We run VASP 6.6.1 with PBEsol on Na5Br2Cl3 (C2/m) and change the thickness of a film with (100) faces until the mean nearest-neighbour distance lands on 2.701 Å, within 0.004 Å. Here the calculations cover 4.5, 9.1, 13.6 and 18.2 Å and no other settings.

We start at 9.1 Å and get 2.755 Å. We need a lower value but can't tell the direction from one run, so we check 13.6 Å. It gives 2.775 Å.

Wrong direction. We go to the other side, to 4.5 Å, and get 2.700 Å. We now hit 2.701 Å within the tolerance, which finishes the search after three runs.